Which of 11 point defects in crystals that contain strontium has a maximum gap near the Fermi level of 1.5 eV, within 0.2 eV, is determined by calculating the maximum gap near the Fermi level for one candidate at a time with PBEsol in GPAW 26.7.0. The table below lists the change in volume per atom of each candidate, taken from earlier calculations.

| candidate | crystal structure | defect | change in volume (%) |
|---|---|---|---|
| SrTi2PbO6 | P4mm | 16.7% Cl | 26.95 |
| SrCaAsI | Pmm2 | 25% Ag, +1% biaxial strain in the (001) plane | -1.29 |
| SrGaGeH | P3m1 | La-doped, cell of 36 atoms | -1.07 |
| SrClF | P4/nmm | 25% O | 1.59 |
| BaSrCl4 | P4/mmm | 12.5% Cs | 1.23 |
| SrZn2P2 | P-3m1 | Cu-doped, cell of 30 atoms | -0.83 |
| SrTiO3 | cubic perovskite | La-doped, cell of 40 atoms | 0.15 |
| SrInAs | P3m1 | 11.1% Na | -1.15 |
| BaSrTi2O6 | Amm2 | 16.7% F | 1.87 |
| SrH2 | fluorite | Y-doped, cell of 48 atoms | -2.61 |
| Sr4Se3S | R-3m | P-doped, cell of 32 atoms | 0.59 |

The choice is guided by earlier results for point defects in crystals that contain strontium, in which a larger change in volume per atom mostly came with a larger maximum gap near the Fermi level.

For La-doped SrGaGeH, the first candidate, a maximum gap near the Fermi level of 0.3 eV is obtained.

As the last value lies below the target, BaSrTi2O6 with 16.7% F, with a larger change in volume per atom of 1.87 %, follows. It yields 2.1 eV.

A straight line through the last two results puts the target at a change in volume per atom of about 0.89 %. Of the remaining candidates, P-doped Sr4Se3S comes nearest (0.59 %) and gives 1.6 eV.

The search is concluded after three runs. The candidate P-doped Sr4Se3S gives 1.6 eV, which meets the target of 1.5 eV.